The question was at which biaxial strain in the (110) plane the density of FeCo6Pt (P4/mmm) would come to 11.201 g/cm³, with a tolerance of 0.020 g/cm³. Calculations with PBEsol in GPAW were used to answer it. Runs could be carried out only at -1.5, -0.75, 0, +0.75 and +1.5 %.

A first run was made at -0.75 %. It gave 11.245 g/cm³.

Because stretching a crystal usually lowers its density, a value that was too high pointed towards 0 %. The run at 0 % gave 11.134 g/cm³.

Both -0.75 % and 0 % were run, and their results bracketed 11.201 g/cm³ without either falling inside the tolerance. The nearer one was -0.75 %, which gave 11.245 g/cm³. Joining the two results by a straight line suggested that the target would be met at about -0.45 %.